One by one, 13 films that contain sulfur are calculated with r2SCAN in VASP 6.6.1, with the goal of finding an ionisation energy of 5.558 eV within 0.060 eV. For each candidate, the table below lists the band gap obtained in earlier calculations.

```json
[
  {"candidate": "Pb3Se2S(010)", "crystal structure": "Immm", "film": "12.1 Å", "band gap (eV)": 1.48},
  {"candidate": "MgPbS2(010)", "crystal structure": "Pmmn", "film": "17.1 Å", "band gap (eV)": 1.77},
  {"candidate": "CsGaS2(001)", "crystal structure": "C2/c", "film": "5.5 Å", "band gap (eV)": 3.40},
  {"candidate": "Zn3SO2(110)", "crystal structure": "Cmc2_1", "film": "15.3 Å", "band gap (eV)": 2.10},
  {"candidate": "ZnCd2S3(100)", "crystal structure": "C2", "film": "18.0 Å", "band gap (eV)": 2.04},
  {"candidate": "ZnS(10-10)", "crystal structure": "wurtzite", "film": "13.1 Å", "band gap (eV)": 2.79},
  {"candidate": "RuS2(001)", "crystal structure": "Pnnm", "film": "19.8 Å", "band gap (eV)": 0.30},
  {"candidate": "ZnCd2Hg3Te3S3(010)", "crystal structure": "Cm", "film": "6.5 Å", "band gap (eV)": 1.28},
  {"candidate": "AgGaS2(110)", "crystal structure": "I-42d", "film": "12.0 Å", "band gap (eV)": 2.06},
  {"candidate": "CdHgS2(100)", "crystal structure": "Pmn2_1", "film": "8.5 Å", "band gap (eV)": 1.70},
  {"candidate": "Zn3SeS2(11-20)", "crystal structure": "P3m1", "film": "5.8 Å", "band gap (eV)": 2.73},
  {"candidate": "Cd4HgS5(11-20)", "crystal structure": "R3m", "film": "6.2 Å", "band gap (eV)": 1.88},
  {"candidate": "Cd2TeS(11-20)", "crystal structure": "R3m", "film": "6.5 Å", "band gap (eV)": 1.90}
]
```

Earlier results give a useful pointer here: among films that contain sulfur, those with a larger band gap tend, in most cases, to have a higher ionisation energy as well. For Zn3SO2(110), the first candidate, the calculated ionisation energy is 6.585 eV. This is too high, so a crystal with a smaller band gap is chosen next: ZnCd2Hg3Te3S3(010), with a band gap of 1.28 eV. It gives 5.562 eV. Since this result falls within the tolerance, this is the crystal that was sought, found after two runs.